Calculations with MACE-MPA-0 in MACE 0.3.16 are used to determine the biaxial strain in the (100) plane at which the volume per atom of MgCoO2 (Cm) equals 12.14 Å³, within 0.01 Å³. Calculations can be carried out at the following settings only: -1, -0.5, 0, +0.5 and +1 %.

A starting value of 12.38 Å³ is obtained at +1 %. The next setting is fixed by the observation that stretching a crystal usually gives it more volume. As the present value is too high, the run is made at +0.5 %. It gives 12.32 Å³. Drawing a straight line through the two most recent results places the target at about -1.00 %. The calculation is carried out at -1 %, the setting closest to this, giving 12.14 Å³. Since this lies within the tolerance, no further run is needed.

In the table that follows, the runs are reproduced in the sequence in which they were carried out.

| strain (%) | volume per atom (Å³) |
|---|---|
| 1 | 12.38 |
| 0.5 | 12.32 |
| -1 | 12.14 |